# Matching a chosen band gap within crystals with the zinc-blende structure

Which of these 9 crystals with the zinc-blende structure comes to a band gap of 1.42 eV within 0.05 eV? Candidates are taken one at a time, with G0W0@PBE calculations in VASP. The crystal structures had been relaxed beforehand with LDA. Below, for each candidate, is its mean atomic mass, which is known beforehand.

| candidate | mean atomic mass (u) |
|---|---|
| GeC | 42 |
| AlSb | 74 |
| GaSb | 96 |
| BAs | 43 |
| AlN | 20 |
| BSb | 66 |
| CdSe | 96 |
| SnC | 65 |
| GaAs | 72 |

As a guide: in earlier results for crystals with the zinc-blende structure, a higher mean atomic mass usually came with a smaller band gap. The first candidate is BAs, and its band gap comes out as 1.76 eV. Too high. Moving to a higher mean atomic mass, we try SnC (65 u), which gives 1.42 eV. SnC gives 1.42 eV, close enough to 1.42 eV. Search closed after two runs.